### Searching crystals that contain bismuth for a chosen maximum zone-centre phonon frequency without LO shift

This example searches 13 crystals that contain bismuth for a maximum zone-centre phonon frequency without LO shift of 441.5 cm⁻¹, within 20.0 cm⁻¹. Using MACE with MACE-MPA-0, we calculate the candidates one by one.

The following table shows the volume per atom of the candidates, as found in earlier calculations.

```
candidate,structure,volume per atom (Å³)
Sr2SnBiP2,P4mm,30.2
Ba3Ca2Bi3,P-4m2,41.8
SrSnBi2O6,R32,17.5
LaMgBiSb,P4/nmm,29.3
Al3BiO6,R3,10.3
Cu3BiO4,I-42m,12.0
NaLiFe2Bi2,P4mm,22.4
ZnPbBi2O6,R3,14.7
Ge2BiSb3Te8,C222,32.6
MgSnBi2O6,P4/mmm,12.9
LiBiO3,R3c,12.1
Sc2RuBiO6,R3,12.9
ScAlBi2O6,C2/m,13.0
```

Among crystals that contain bismuth, earlier results show a general pattern: where the volume per atom is larger, the maximum zone-centre phonon frequency without LO shift is mostly lower. This helps guide the search.

For the first candidate, SrSnBi2O6, the maximum zone-centre phonon frequency without LO shift is 561.8 cm⁻¹.

Too high. NaLiFe2Bi2, with a larger volume per atom of 22.4 Å³, comes next. It yields 429.9 cm⁻¹.

This crystal therefore meets the target, and the search stops after two runs.